Which of 10 crystals that contain silicon has a formation energy of 0.1654 eV/atom, within 0.0200 eV/atom? The formation energy is calculated with PBE in SIESTA 5.4.2, one candidate at a time. The table lists the volume per atom of each candidate, taken from earlier calculations.

| candidate | structure | volume per atom (Å³) |
|---|---|---|
| CoAuSi2 | Pmn2_1 | 14.476 |
| CdCu2SiSe4 | Pmn2_1 | 23.285 |
| Ta2SiS | Amm2 | 16.753 |
| V3NiSi4 | R3 | 12.948 |
| LaNbSi2O8 | I-4m2 | 12.174 |
| Si2Ge3Pb | C222_1 | 25.577 |
| Ta6AlSi | Pm-3 | 17.235 |
| Fe4Si3Ge | R3 | 11.438 |
| Si6GeSn5 | Cm | 27.164 |
| Co3PdSi2Ge2 | Pm | 13.439 |

Earlier results for crystals that contain silicon suggest that a larger volume per atom usually comes with a higher formation energy. The search uses this.

LaNbSi2O8 comes first. Its formation energy is -2.7028 eV/atom.

Below the target. Si2Ge3Pb has a larger volume per atom, 25.577 Å³, and gives 0.1575 eV/atom.

This is the crystal that was looked for, so the search ends.